**Choosing among crystals that contain bromine by their elastic constants C12**

Problem: find a crystal among 10 crystals that contain bromine with an elastic constant C12 of 32.55 GPa, within 1.00 GPa. Method: calculate the elastic constant C12 with MACE-MPA-0 in MACE, candidate by candidate. The table below lists the formation energy of every candidate, taken from earlier calculations.

| candidate | formation energy (eV/atom) |
|---|---|
| Cd2AsBr (P3m1) | -0.3891 |
| Mg2PBr (R-3m) | -0.9657 |
| LiAgIBr (R3m) | -0.9205 |
| K2BrCl (P4/mmm) | -1.8953 |
| Ta4BrN (P4mm) | -0.3157 |
| Y2PBr2Cl (P4/mmm) | -1.7041 |
| Rb2K2Br2O (I4/mmm) | -1.5743 |
| Rb2Li2Br2O (I4/mmm) | -1.5670 |
| Ag3IBr2 (P-3m1) | -0.4033 |
| ThPbBr6 (P-31c) | -1.6174 |

The choice is guided by earlier results for crystals that contain bromine, in which a higher formation energy mostly comes with a higher elastic constant C12.

1. The first candidate is ThPbBr6, with an elastic constant C12 of 6.28 GPa.
2. The value falls short of the target, which points to a crystal with a higher formation energy. Ag3IBr2 has -0.4033 eV/atom, and its calculation gives 33.24 GPa.

This is the crystal we were looking for, so the search ends here.